Tuning the ionisation energy of SnSe2 (CdI2 type) by number of layers

Calculations with HSE06@PBE, performed in GPAW, are used to determine the number of layers at which the ionisation energy of SnSe2 (CdI2 type) equals 6.247 eV to within 0.008 eV. Structural relaxation was carried out beforehand with a different method, PBE+D3(BJ). Calculations are available only at the following settings: 1, 2, 3 and 5 layers.

A first calculation is made at 3 layers and returns 6.337 eV. This is above the target, and a single run does not show in which direction to move. A second run is therefore made at 2 layers, giving 6.369 eV. The last step moved away from the target. The next run is therefore made on the other side, at 5 layers, and gives 6.243 eV. The target of 6.247 eV is thereby met within the tolerance, and the search stops here.

The table that follows lists each of the runs described above, ordered as they were performed.

```
layers  ionisation energy (eV)
3                        6.337
2                        6.369
5                        6.243
```